**Looking among crystals of space group C2/m for one with a given maximum zone-centre phonon frequency without LO shift**

Out of 14 crystals of space group C2/m, which one has a maximum zone-centre phonon frequency without LO shift of 622.8 cm⁻¹ within 20.0 cm⁻¹? Candidates are calculated one at a time with PET-OMat-S in UPET to answer this. From earlier calculations, the bulk modulus of each candidate is already known:

| candidate | bulk modulus (GPa) |
|---|---|
| Y3Al4N7 | 151 |
| Ag2GePbS4 | 66 |
| TiNi4W | 204 |
| Co3Ni2 | 174 |
| Ti5VC6 | 254 |
| Pb4Te2SeS | 43 |
| Co4NiSi10 | 164 |
| ZrMo3N4 | 267 |
| Hf6TaSi7 | 119 |
| HfIrRu2O8 | 231 |
| Ni2AsP | 145 |
| K2BiSbS4 | 39 |
| CrMo3N2 | 261 |
| Sr3CdFe2O6 | 87 |

In earlier results for crystals of space group C2/m, those with a higher bulk modulus have mostly had a higher maximum zone-centre phonon frequency without LO shift as well, and this guides the choice here.

For the first candidate, TiNi4W, the calculated maximum zone-centre phonon frequency without LO shift is 272.0 cm⁻¹.

That is too low, so the next candidate should have a bulk modulus that is higher: CrMo3N2, with 261 GPa. It gives 614.0 cm⁻¹.

That matches the target of 622.8 cm⁻¹, and the search ends after two runs.